Using VASP with PBE, we search for the share of Ga replaced by Al at which the density of Ga3In3As4P2 (C222) equals 4.957 g/cm³ to within 0.030 g/cm³. Calculations can be run only at the settings 0, 33.3, 66.7 and 100 %.

A first run at 33.3 % gives a value of 4.743 g/cm³. The value is below the target. With only one run we cannot yet tell the direction, so we try 100 % next, which gives 4.300 g/cm³. A linear estimate from the last two runs points to about 1 %. The nearest setting we can use is 0 %, and it gives 4.956 g/cm³. This value is close enough to the target, so the search is finished.